**Strain along [11-20] under uniaxial stress required for a target mean nearest-neighbour distance in Cu (hcp)**

Calculations with PBE in GPAW are used to find the strain along [11-20] under uniaxial stress at which Cu (hcp) has a mean nearest-neighbour distance of 2.577 Å, within 0.001 Å. Runs are restricted to 0, +1, +2 and +3 %.

The search is started at +3 %, where 2.568 Å is obtained.

The first run was made at one end of the available settings, and its value was too low. Only settings on one side remain, so +2 % was run next. It gave 2.570 Å.

The last step went the right way but not far enough, so +1 %, further on, is run next. It gives 2.574 Å.

A linear estimate from the last two runs places the target at about +0.2 %. The run is made at 0 %, the nearest available setting, and gives 2.576 Å.

The result is close enough to 2.577 Å, so the search is ended. In total, four runs were made.